Calculations with r2SCAN in the unnamed code are used to find the thickness of a film with (100) faces at which RuSn2 (I4/mcm) attains a mean nearest-neighbour distance of 2.713 Å, to within 0.003 Å. Runs can be carried out at 6.4, 9.5, 12.7 and 15.9 Å, and at no other setting.

The search begins at 6.4 Å, where the result is 2.646 Å. The value from the first run, made at the end of the available range, is too low. The search accordingly moves to the settings that remain on one side, beginning with 12.7 Å, which gives 2.691 Å. The value moved toward the target without reaching it, and the search continues further at 15.9 Å, which gives 2.712 Å. This value lies within the tolerance of the target, so the search stops here.

The table below collects the runs described above in chronological order.

\begin{tabular}{lr}
\hline
thickness (Å) & mean nearest-neighbour distance (Å) \\
\hline
6.4 & 2.646 \\
12.7 & 2.691 \\
15.9 & 2.712 \\
\hline
\end{tabular}